Finding the share of In replaced by Sb at which In2Te3 (C2/m) attains a chosen density

Using rev-vdW-DF2 in VASP 6.6.1, I searched for the share of In replaced by Sb at which the calculated density of In2Te3 (C2/m) equals 6.508 g/cm³ to within 0.010 g/cm³. Calculations can be carried out only at the following settings: 0, 25, 50, 75 and 100 %.

I began at 50 % and obtained 6.469 g/cm³.

The result is too low, but one point cannot show the direction of change, so I added a run at 0 %. This gave 6.598 g/cm³.

A straight line through the last two runs reaches the target at about 35 %. The nearest available setting is 25 %, which gave 6.507 g/cm³.

This is close enough to 6.508 g/cm³ to fall within the tolerance, so no further runs were needed.